# Finding the strain along [0001] under uniaxial stress that gives Nb2CN (R-3m) a chosen minimum optical phonon frequency

The aim is a minimum optical phonon frequency of 156 cm⁻¹ for Nb2CN (R-3m), within 1 cm⁻¹, and the setting to vary is the strain along [0001] under uniaxial stress. Each run is a PBE calculation in the unnamed code. My calculations are limited to the following settings: -0.8, 0, +0.8 and +1.6 %.

Starting at +0.8 %, I find 159 cm⁻¹. That is too high, and a single run does not tell me which way to go, so I try +1.6 % next. This gives 155 cm⁻¹. That meets the target 156 cm⁻¹ within the tolerance, and I stop.